We ask which of 11 crystals of space group R-3 has a shear modulus of 56 GPa, within 2 GPa. We compute the shear modulus for one candidate at a time with MACE-MPA-0 in MACE 0.3.16.

Known values of the volume per atom, from earlier calculations, are listed for each candidate in the table.

| candidate | volume per atom (Å³) |
|---|---|
| RbSn2As3O12 | 15.46 |
| Mn5CuSe6 | 19.66 |
| La2TiSnO6 | 14.76 |
| MgGeSe3 | 23.31 |
| CaSnO3 | 13.85 |
| Li2TaSbO6 | 10.90 |
| Y2ScAlO6 | 11.69 |
| InTlB2O6 | 11.42 |
| Al10CoMo | 14.75 |
| FeNi3S8 | 14.17 |
| Y2TeO6 | 17.66 |

The choice of candidates follows a trend in earlier results for crystals of space group R-3. There, a larger volume per atom mostly comes with a lower shear modulus.

1. We compute RbSn2As3O12 first and obtain 36 GPa.
2. The value lies below the target, so we move to a smaller volume per atom. InTlB2O6 has 11.42 Å³ and gives 54 GPa.

It matches 56 GPa within the tolerance. The search ends after two runs.